# Finding the pressure that gives TiN (rock salt) a target lattice parameter a

The question is which pressure brings the lattice parameter a of TiN (rock salt) to 4.2397 Å within 0.0030 Å. I calculate this with PET-OMat-S in UPET. I could only run the calculations at 0, 3, 6, 9 and 12 GPa.

At 0 GPa, the first result is 4.2542 Å. The value so far is too high. Since pressure usually shortens the lattice parameters, I moved to 6 GPa, which gave 4.2241 Å. The last two runs, joined by a straight line, point to about 2.9 GPa. I take 3 GPa as the nearest setting and obtain 4.2390 Å. With this, the search is done. The result is within the tolerance, and it took three runs.

The following table gives every run from the steps above, listed in the order I ran them.

```
pressure (GPa)   a (Å)
0               4.2542
6               4.2241
3               4.2390
```